This section describes a search among 16 crystals of space group C2/m for an effective hole mass of 1.076 mₑ, within a tolerance of 0.090 mₑ. Each candidate was calculated in turn with PBEsol as implemented in Quantum ESPRESSO. From earlier calculations, the band gap of each candidate is known. We list these values here.

| candidate | band gap (eV) |
|---|---|
| TaAlO4 | 4.10 |
| Pb2OF5 | 0.91 |
| K3LaY2Te6 | 1.24 |
| NaN3 | 3.91 |
| MgZn2CdSi2O8 | 2.23 |
| BaSrMg4Sb4 | 0.85 |
| Zr2HfSiO8 | 2.57 |
| Zr2TiGeO8 | 1.48 |
| Zr3GeO8 | 2.24 |
| ZrIn2F6 | 2.66 |
| LiCrO2 | 1.21 |
| SrCa3O4 | 3.43 |
| CaMgC2N4 | 3.52 |
| YSc6InN8 | 0.33 |
| In2IBr | 0.81 |
| LiNbO3 | 3.64 |

The choice is guided by earlier results for crystals of space group C2/m: those with a larger band gap mostly also have a larger effective hole mass.

A first calculation for K3LaY2Te6 gives 0.362 mₑ.

Since the result is too low, we moved to a larger band gap and calculated MgZn2CdSi2O8 (2.23 eV), obtaining 1.092 mₑ.

This crystal satisfies the target of 1.076 mₑ, which ends the search.